Among 13 crystals of four elements, a crystal is sought whose minimum optical phonon frequency lies within 3.0 cm⁻¹ of 125.8 cm⁻¹. The minimum optical phonon frequency is obtained candidate by candidate from LDA calculations in VASP.

The candidates and their bulk moduli, as known from earlier calculations, are summarised below.

\begin{tabular}{lrr}
\hline
candidate & structure & bulk modulus (GPa) \\
\hline
MgZn2CdO4 & Pmm2 & 140.05 \\
Al2GaSbP2 & P3m1 & 72.52 \\
AlGaPN & P3m1 & 124.87 \\
Al2In2SbAs3 & Pm & 62.26 \\
MgCdSeS & R3m & 59.28 \\
Ag2HgSiTe4 & I-42m & 54.20 \\
Al4Sb2AsP & I-4 & 67.88 \\
MgCdPI & P3m1 & 31.36 \\
CsBa2PBr2 & P-6m2 & 28.04 \\
Hf2SiSnO8 & I-4m2 & 226.57 \\
ZnCdSn2O6 & R3 & 164.21 \\
NaLaTi2O6 & Pmm2 & 206.25 \\
NbNiWMo & F-43m & 263.56 \\
\hline
\end{tabular}

Earlier results for crystals of four elements show that those with a higher bulk modulus mostly have a higher minimum optical phonon frequency, and this guides the choice of candidates.

The first candidate is Al4Sb2AsP, whose minimum optical phonon frequency comes out as 77.0 cm⁻¹. The result lies below the target. Accordingly, NaLaTi2O6 was selected, whose bulk modulus of 206.25 GPa is higher. Its calculation yielded 46.7 cm⁻¹. The result for NaLaTi2O6 did not follow the rule of thumb and moved away from the target. The bulk modulus is therefore not the sole determinant, and the search continues. As the value is too low, the search moved to a higher bulk modulus, taking NbNiWMo (263.56 GPa). The outcome was 127.0 cm⁻¹. This crystal meets the requirement, and the search is accordingly closed.